At what biaxial strain in the (001) plane does the minimum direct gap of Bi2SeO2 (I4/mmm) reach 1.413 eV, within 0.020 eV? Calculations with PW91 in FLEUR answer this. All crystal structures had been relaxed with PBEsol before these calculations. Only 0, +0.75, +1.5 and +2.25 % are open to calculation.

At 0 %, the result is 1.507 eV. The value from the first run is too high. That run used an extreme setting, so every remaining setting lies on one side. We try +0.75 % next and get 1.401 eV. This meets the target, 1.413 eV, within the tolerance. The search took two runs. For exactly 1.413 eV, interpolation suggests about +0.665 %.